### Screening crystals that contain magnesium for a target minimum direct gap

The search covers 11 crystals that contain magnesium and looks for a minimum direct gap of 2.505 eV, allowing 0.100 eV. Candidates are calculated singly with revPBE, using SIESTA. Each candidate's mean nearest-neighbour distance has been calculated before, and the table below summarizes these results.

```
candidate    structure  mean nearest-neighbour distance (Å)
NaMgAs          P4/nmm                                 2.84
Mg2SeS          Pmn2_1                                 2.54
MgB2C2           P-3m1                                 1.80
Mg4ZnO5           I4/m                                 2.15
MgZnS2            P3m1                                 2.43
Mg6TeS5           P3m1                                 2.52
MgRh2O4         spinel                                 2.06
MgTiO3             R-3                                 1.92
Mg3CdO4          Pm-3m                                 2.24
Mg2ZnO3           Immm                                 2.15
Mg2Hg2TeSe3         Cm                                 2.70
```

Among crystals that contain magnesium, earlier results show that those with a larger mean nearest-neighbour distance mostly have a smaller minimum direct gap. This guides the choice of the next candidate.

Starting the search, MgTiO3 is calculated first and gives 3.566 eV. With the last result too high, Mg3CdO4 is chosen next for its larger mean nearest-neighbour distance of 2.24 Å. Its calculation gives 2.699 eV. A linear estimate based on the last two results points to a mean nearest-neighbour distance of about 2.31 Å, so MgZnS2, whose mean nearest-neighbour distance of 2.43 Å is nearest among those left, is calculated next. It gives 2.502 eV. With this value the crystal meets the requirement, and no further candidates need to be calculated.